# Screening crystals of space group P-43m by maximum zone-centre phonon frequency without LO shift

The aim is to find, among 12 crystals of space group P-43m, one whose maximum zone-centre phonon frequency without LO shift comes to 641.4 cm⁻¹, within 20.0 cm⁻¹. I ran GFN1-xTB in tblite for one candidate at a time. From earlier calculations I already have the volume per atom of every candidate. They are listed here:

| candidate | volume per atom (Å³) |
|---|---|
| Si5Sn3 | 25.585 |
| NaAg3Cl4 | 26.834 |
| Ga4SbAs3 | 25.335 |
| Ge7Sn | 25.175 |
| Al4AsP3 | 21.426 |
| Be4Se3S | 16.356 |
| Al4SbP3 | 22.099 |
| Al3SbAs4 | 23.727 |
| Si3SnC4 | 11.698 |
| Ga3InAs4 | 24.301 |
| Si3Sn5 | 28.937 |
| Si3C5 | 9.653 |

I chose candidates using a trend from earlier results for crystals of space group P-43m. Within this group, a larger volume per atom is mostly accompanied by a lower maximum zone-centre phonon frequency without LO shift.

For the first candidate, Ga3InAs4, I obtained 228.9 cm⁻¹. Too low. I picked Si3SnC4 next, with a smaller volume per atom of 11.698 Å³, and obtained 726.7 cm⁻¹. That is too high, so I moved to a crystal with a larger volume per atom: Be4Se3S, at 16.356 Å³. It gave 636.5 cm⁻¹. With this result within the tolerance, the search is over after three runs, and this is the crystal I was after.